This page records a search among 10 crystals of four elements for a volume per atom of 22.8 Å³ (tolerance 0.7 Å³). Each candidate was calculated individually with rev-vdW-DF2 as implemented in Quantum ESPRESSO. The mean atomic mass is available for all candidates and is tabulated here.

| candidate | mean atomic mass (u) |
|---|---|
| NbWTeS3 (P3m1) | 83 |
| GaBi2SbTe6 (Cm) | 138 |
| AlInTeSe (P3m1) | 87 |
| TaWMo2Se8 (P3m1) | 99 |
| Bi2Sb2Te3S3 (Cm) | 114 |
| TaWMoN3 (R3) | 84 |
| ZnGeSeS (Amm2) | 62 |
| SnBi2Te2Se2 (R3m) | 136 |
| GaBPN (P3m1) | 31 |
| GeBi3SbSe7 (P3m1) | 115 |

In earlier results for crystals of four elements, crystals with a higher mean atomic mass have mostly shown a larger volume per atom. This observation is used to choose among the candidates.

For NbWTeS3, the first candidate, the calculated volume per atom is 20.3 Å³. As the result falls short of the target, the search moves to a higher mean atomic mass. The next candidate, TaWMo2Se8 (99 u), yields 21.0 Å³. The value lies below the target. Bi2Sb2Te3S3, whose mean atomic mass is higher at 114 u, is therefore calculated next and gives 29.2 Å³. With three runs completed, the search is closed without a result. The wanted crystal is expected to have a mean atomic mass somewhere between 99 u and 114 u, according to the results and the rule followed throughout, and no untried candidate meets this condition. The closest value was 21.0 Å³, found for TaWMo2Se8.